Calculations with PBE in SIESTA 5.4.2 determine the thickness of a film with (100) faces at which the electron affinity of YAl3N4 (C2/m) comes to 2.453 eV, within 0.006 eV. The accessible settings are limited to 4.9, 9.9, 14.8 and 19.8 Å.

At 4.9 Å, the first result is 3.358 eV. Since the first run, at an extreme setting, came out too high, only the settings on one side remain. Setting 14.8 Å follows and gives 2.466 eV. Right direction, too short a step. The next run, further on at 19.8 Å, gives 2.451 eV. The target 2.453 eV is met within the tolerance, which ends the search after three runs.

All runs described above, in order of execution:

| thickness (Å) | electron affinity (eV) |
|---|---|
| 4.9 | 3.358 |
| 14.8 | 2.466 |
| 19.8 | 2.451 |